My question here is which of 14 crystals that contain rubidium reaches a minimum direct gap of 3.6 eV, with a tolerance of 0.1 eV. I answered it by calculating candidates one after another with HSE03 in VASP. The atomic positions and cell shapes are those obtained by an earlier relaxation with PBEsol. The table below gives the mean atomic mass of every candidate, which was known before the search began.

\begin{tabular}{lrr}
\hline
candidate & structure & mean atomic mass (u) \\
\hline
Rb2S & antifluorite & 67.67 \\
RbSr2AsBr2 & P-6m2 & 82.57 \\
Rb2KBiF6 & Fm-3m & 53.30 \\
RbPb2AsBr2 & P-6m2 & 122.43 \\
Rb2SnCl6 & Fm-3m & 55.82 \\
Rb2GaAuCl6 & Fm-3m & 65.03 \\
RbH & rock salt & 43.24 \\
Rb2TeBr3Cl3 & R3m & 71.62 \\
Rb2O & antifluorite & 62.31 \\
CsRbPtI6 & F-43m & 130.54 \\
CsRbHfI6 & F-43m & 128.70 \\
RbMg4ScAs4 & P2/m & 52.73 \\
Rb2Te & antifluorite & 99.51 \\
CsRbZrI6 & F-43m & 119.00 \\
\hline
\end{tabular}

My choice is guided by earlier results for crystals that contain rubidium, in which those with a higher mean atomic mass mostly show a smaller minimum direct gap.

For CsRbHfI6, the first candidate, I obtain 2.8 eV.

Since the value falls short of the target, the next candidate should have a lower mean atomic mass. I chose CsRbZrI6 (119.00 u) and obtained 2.4 eV.

The result for CsRbZrI6 moved away from the target, contrary to the rule of thumb, so the mean atomic mass is evidently not all that matters. I continue the search nonetheless. As the value is too low, I went on to Rb2Te, whose mean atomic mass of 99.51 u is lower. The calculation gives 2.8 eV.

A linear estimate from the last two results places the target near a mean atomic mass of 60.53 u. The closest remaining candidate is Rb2O (62.31 u), which gives 3.3 eV.

Too low. The next choice is therefore Rb2SnCl6, with a lower mean atomic mass of 55.82 u. Its result is 3.6 eV.

This is the crystal I was looking for, so the search ends here, after five runs.